**Finding the share of S replaced by Se at which PtSn3S8 (R-3m) reaches a target volume per atom**

The question addressed here is the share of S replaced by Se needed for the volume per atom of PtSn3S8 (R-3m) to reach 26.1 Å³ within 0.3 Å³. It is answered by PET-OMat-S calculations run in UPET. Calculations are available only at 0, 25, 50, 87.5 and 100 %.

The initial run is made at 50 % and gives 25.4 Å³. This is too low, and a single run does not show which direction raises it, so a second run is made at 25 %. It gives 24.6 Å³. A straight line through the previous two results crosses the target at about 72 %. Taking the nearest available setting, 87.5 %, yields 26.7 Å³. The search ends without a suitable setting. The target 26.1 Å³ lies between the results for the neighbouring settings 50 % and 87.5 %, but neither falls within the tolerance. The closest is 87.5 %, with 26.7 Å³, and a straight line between the two results reaches the target at about 70 %.

All runs described in this section are collected in the following table, in the order in which they were performed.

| share replaced (%) | volume per atom (Å³) |
|---|---|
| 50 | 25.4 |
| 25 | 24.6 |
| 87.5 | 26.7 |